Calculations with HSEsol in the unnamed plane-wave code were used to find, among 12 crystals that contain germanium, one whose band gap is 1.07 eV, within 0.10 eV. One candidate was calculated at a time. The calculations were done on structures that had previously been relaxed with r2SCAN. Known values of the mean atomic mass for all candidates are listed below.

| candidate | structure | mean atomic mass (u) |
|---|---|---|
| Ge15Sn | P3m1 | 75.51 |
| GaRu3Ge2 | P6_3/mmc | 86.37 |
| HfGe2N4 | R3m | 54.25 |
| Si2Ge | C2/m | 42.93 |
| Al2GeO4F2 | Pnma | 25.40 |
| GeSb2S4 | I-4m2 | 63.48 |
| HgGeSnO | R3m | 101.98 |
| Ge2SiN4 | R3m | 32.77 |
| Si6GeSn | P-42m | 44.98 |
| GaRu3Ge2 | P-6m2 | 86.37 |
| WMoSi2Ge2 | Amm2 | 80.20 |
| Si7GeSn2 | Cm | 50.66 |

Earlier results for crystals that contain germanium show that those with a higher mean atomic mass mostly have a smaller band gap, and this was used to guide the choice of candidates.

A value of 0.00 eV was obtained for GaRu3Ge2 (P-6m2), the first candidate. To bring the result up, Ge15Sn was taken next, as its mean atomic mass of 75.51 u is lower. It gave 0.00 eV. Too low a result was obtained, and the next candidate, GeSb2S4, was picked for its lower mean atomic mass of 63.48 u. Its result is 0.00 eV. Too low, so the search moved to a lower mean atomic mass, choosing Si6GeSn at 44.98 u. It gave 0.60 eV. The last two results, joined by a straight line, reach the target at a mean atomic mass of about 30.49 u. The candidate nearest to this, Ge2SiN4 (32.77 u), gave 3.17 eV. A straight line through the last two results puts the target at a mean atomic mass of about 42.75 u. Of the candidates left, Si2Ge comes nearest (42.93 u), and it gave 0.95 eV. No crystal meeting the criteria was identified in six runs. A mean atomic mass in the range 32.77 u to 42.93 u is indicated by the results and by the rule used for the search, but no candidate that has not yet been tried lies in that range. The best result, 0.95 eV, was obtained for Si2Ge.